This search looks for the biaxial strain in the (110) plane giving CsRb2ScF6 (I4/m) a minimum direct gap of 7.14 eV, with a tolerance of 0.01 eV. Each run is an r2SCAN calculation in VASP 6.6.1. Runs can only be done at -2.4, -1.2, 0, +1.2 and +2.4 %. Nothing in between is available.

Starting at 0 %, the result is 7.06 eV.

The value is below the target. With only one point the direction is unknown, so we try +1.2 %, which gives 6.97 eV.

A straight line through the last two runs reaches the target at about −1.1 %. The nearest setting available is −1.2 %, which gives 7.11 eV.

Right direction, too short a step. Moving on to −2.4 % gives 7.15 eV.

That is within the tolerance of the target, so the search stops here after four runs.

The runs above are tabulated here in the sequence they were done.

```
strain (%)  minimum direct gap (eV)
0                              7.06
1.2                            6.97
−1.2                           7.11
−2.4                           7.15
```